Among 12 crystals of three elements, the aim is to find a crystal with a volume per atom of 17.8 Å³, within 0.6 Å³. The calculations use MACE-MPA-0+D3(BJ) in MACE and treat one candidate at a time. The following table lists the candidates and their mean atomic masses, which are already known.

```
candidate  structure  mean atomic mass (u)
Zn5CdO6           Cm                  44.6
Na2TeO3         P321                  36.9
CaMg2Sb2       P-3m1                  66.4
K3GaO3          C2/m                  33.6
WMo3S8          Pmm2                  60.7
HfSiO4            P2                  45.1
PtSeS           P3m1                 102.0
NbCu3Te4       P-43m                  99.2
Al4GaP5         Imm2                  33.3
CsLi2Cl3        Cmcm                  42.2
CsAuBr3       I4/mmm                 113.9
ScInO3      P6_3/mmc                  41.6
```

Among crystals of three elements, a higher mean atomic mass has mostly gone with a larger volume per atom in earlier results, and the search uses this as a guide.

The search starts with HfSiO4, which gives a volume per atom of 15.2 Å³.

The result is too low. Turning to a higher mean atomic mass, the next candidate is WMo3S8 (60.7 u), which gives 17.9 Å³.

This is the crystal sought, since its result meets the target of 17.8 Å³.